### Finding the pressure at which Ba2TeO (P3m1) reaches a target minimum direct gap

To locate the pressure at which Ba2TeO (P3m1) attains a minimum direct gap of 0.98 eV within 0.02 eV, we performed WC calculations in FLEUR MaX-R8.1 at several settings. All calculations start from crystal structures that had been relaxed beforehand with PBE. Runs are available at 0, 1.5, 3 and 4.5 GPa and at no other setting.

A first calculation at 1.5 GPa gives a value of 1.11 eV. This value is too high, and since a single run does not show which way to go, a second run is made at 0 GPa. It gives 1.25 eV. From a straight line through the last two points, the target should lie at about 2.9 GPa. The closest setting that can be used is 3 GPa, which yields 0.99 eV. The target of 0.98 eV is thus met within the tolerance, which concludes the search.